Finding the biaxial strain in the (110) plane that gives Sc3V3Tl2C2 (P-4m2) the wanted in-plane stress

The task here is to find the biaxial strain in the (110) plane at which Sc3V3Tl2C2 (P-4m2) has an in-plane stress of 2.2 GPa, allowing 0.2 GPa either way. The calculations use PET-OMat-S in UPET 0.3.1. The settings at which I am able to carry out runs are -1, -0.5, +0.5 and +1 %.

I begin at -0.5 %, which gives -1.2 GPa. My result is too low at this point. Since more stretching needs more tensile stress, the next setting should be +0.5 %. It gives 1.2 GPa.

A straight line through the last two runs reaches the target at about +0.92 %. The nearest setting available is +1 %, which gives 2.3 GPa. That is close enough to the target of 2.2 GPa, and I stop after three runs.